### Target effective hole mass within crystals of four elements

Which of 11 crystals of four elements has an effective hole mass of 3.970 mₑ within 0.080 mₑ? Effective hole mass is calculated one candidate at a time with mBJ in VASP. Structures were relaxed beforehand with PBE.

From previous calculations, the candidates have the following minimum direct gaps:

| candidate | structure | minimum direct gap (eV) |
|---|---|---|
| Li2TaNbO6 | R-3 | 3.850 |
| Al6GaBAs8 | P-42m | 1.792 |
| Al5Sb2As2P | Cm | 1.540 |
| TaInSn2O6 | P4/mmm | 2.610 |
| NaLiNb2O6 | R3 | 3.951 |
| YAlGaN3 | Cm | 3.612 |
| TiSi2SnO8 | Pmmm | 2.383 |
| ZrSnPb2O6 | P4mm | 3.381 |
| ScTaSn2O6 | P4/mmm | 2.457 |
| MgTa2SnO8 | Amm2 | 3.612 |
| AlGa2AsP2 | P3m1 | 2.247 |

The search is guided by earlier results for crystals of four elements: where the minimum direct gap is larger, the effective hole mass is mostly larger as well. First candidate: YAlGaN3, 1.317 mₑ. Below the target, so a larger minimum direct gap is tried next. NaLiNb2O6, at 3.951 eV, gives 4.000 mₑ. This crystal is the one looked for, and the search ends here.